A sequence of runs with HSE06@PBE in GPAW 26.7.0 is carried out to identify the pressure at which the band gap of InAlN2 (P3m1) equals 2.32 eV within 0.02 eV. The crystal structures had previously been relaxed with PBEsol. The settings considered here are restricted to 0, 5, 10, 15 and 20 GPa.

An initial run is made at 0 GPa and results in 2.05 eV. The first calculation used the setting at one end of the range and gave a value below the target. The search was accordingly restricted to the remaining side, where 10 GPa yielded 2.25 eV. From a straight line through the two most recent results, the target is expected at about 13.5 GPa. The run is made at 15 GPa, the nearest available setting, and gives 2.32 eV. This lies within the tolerance, and the search was concluded after three runs.